**Finding the biaxial strain in the (001) plane that gives AgO (P4_2/mmc) the wanted maximum zone-centre phonon frequency without LO shift**

Question: at which biaxial strain in the (001) plane does AgO (P4_2/mmc) reach a maximum zone-centre phonon frequency without LO shift of 465.4 cm⁻¹, to within 0.7 cm⁻¹? The answer comes from r2SCAN calculations run in VASP. Runs exist for -1.6, -0.8, 0, +0.8 and +1.6 % and for no other settings.

The search begins at 0 %, with a result of 469.1 cm⁻¹.

That is too high, and one run doesn't show which way to go, so a second run follows at +0.8 %. It gives 465.4 cm⁻¹. This is close enough to the target of 465.4 cm⁻¹, and the search ends after two runs.